# Finding the pressure that gives YAgSO (I-4m2) a chosen density

The aim is to find the pressure that brings the density of YAgSO (I-4m2) to 5.54 g/cm³, to within 0.02 g/cm³. Calculations use PBE in the unnamed plane-wave code. Only the settings 0, 2, 4 and 6 GPa are available for runs.

Starting at 6 GPa, the calculation yields 5.92 g/cm³.

Next comes 2 GPa, chosen because pressure raises the density and the value so far is too high. This run gives 5.68 g/cm³.

The linear estimate from the last two runs is about −0.3 GPa. At 0 GPa, the nearest setting available, the result is 5.54 g/cm³.

This lies within the tolerance of the target, so the search ends after three runs.